Finding a crystal of the desired minimum direct gap among crystals of space group Cm

We looked for a crystal with a minimum direct gap of 3.8 eV, within 0.1 eV, among 9 crystals of space group Cm. Each candidate was calculated in turn with PBEsol+D3 in GPAW. All structures used here had first been relaxed with PBEsol.

Before the search, the mean atomic mass of every candidate was available. These values are listed in the table that follows.

```
candidate,mean atomic mass (u)
In4AsP3,78
Al7GaSb4As4,65
Al2GaN3,28
Al7GaN8,23
Al4AsP3,34
Al7InN8,26
Zn2Al3InO8,32
AlIn5N6,57
Mg2Al3InO8,27
```

The selection was guided by earlier results for crystals of space group Cm, in which the minimum direct gap was mostly smaller where the mean atomic mass was higher.

The first crystal calculated was In4AsP3. Its minimum direct gap came out at 0.3 eV.

Since the result was too low, the search moved to Mg2Al3InO8, a crystal with a lower mean atomic mass of 27 u. Its value was 3.1 eV.

The result fell short of the target, and a candidate with a lower mean atomic mass was chosen, Al7GaN8 at 23 u. This gave 3.8 eV.

This crystal was therefore the one sought, and the search ended after three runs.